Task: find the biaxial strain in the (001) plane at which the volume per atom of La2CuPdSb4 (P-4m2) reaches 25.10 Å³, within 0.06 Å³. Calculations use PBEsol in VASP. Calculations are restricted to the settings -3, -1.5, 0, +1.5 and +3 %.

At 0 %, the first calculation yields 24.40 Å³.

The result so far is too low, and stretching a crystal usually gives it more volume. On that basis the search continues with +1.5 %, which returns 24.71 Å³.

The last two runs, joined by a straight line, point to roughly +3.4 %. Run at +3 %: 25.08 Å³.

This agrees with the target within tolerance, which ends the search.